# Controlling the mean nearest-neighbour distance of ZnGeAs2 (I-42d) by share of As replaced by P

At what share of As replaced by P does the mean nearest-neighbour distance of ZnGeAs2 (I-42d) reach 2.370 Å within 0.005 Å? Runs with PBE in GPAW settle this. Calculations are available only at 0, 25, 50, 75 and 100 %, so the answer must be chosen from these settings.

At 0 %, the starting point, the result is 2.480 Å. A value above the target at the extreme first setting leaves only the settings on one side. Of these, 50 % comes next and yields 2.406 Å. A straight line through the two latest results gives about 74 % for the target. The nearest available setting, 75 %, yields 2.381 Å.

Moving on in the same direction to 100 % gives 2.368 Å, since the previous step had not gone far enough. This agrees with the target of 2.370 Å within the tolerance, so the search ends after four runs. An interpolation between runs gives about 96.2 % as the setting for exactly 2.370 Å.